This search aimed to find the biaxial strain in the (0001) plane that brings the volume per atom of VSnSe4 (P-3m1) to 21.9 Å³, within 0.1 Å³. All runs used PBE+D3(BJ) in GPAW 26.7.0. Calculations could be set up at -3.6, -2.4, -1.2 and 0 % and at no other settings.

The first run, at 0 %, gave 22.3 Å³.

Because stretching a crystal usually gives it more volume and the last result was too high, the next setting followed directly: −1.2 %. Its run gave 22.1 Å³.

Following a straight line through the last two points, the target should be reached near −2.4 %. We used −2.4 %, the nearest available setting, and obtained 21.9 Å³.

With that, the target was met and the search was closed.